To see at which biaxial strain in the (001) plane Ga2O3 (C2/m) attains a minimum direct gap of 2.23 eV, within 0.03 eV, we run a sequence of calculations with PBE in Quantum ESPRESSO 7.5. It is worth stating the constraint explicitly: the only settings available for runs are -1.5, 0, +1.5 and +3 %.

A first run at 0 % yields 2.03 eV. The value is below the target. With a single point the direction is not yet known, so a second run follows at +3 %. It gives 1.54 eV. A linear estimate from the last two runs puts the target at roughly -1.2 %. The nearest setting is -1.5 %, which gives 2.22 eV. This meets the target: at -1.5 % the value is 2.22 eV, after three runs in all.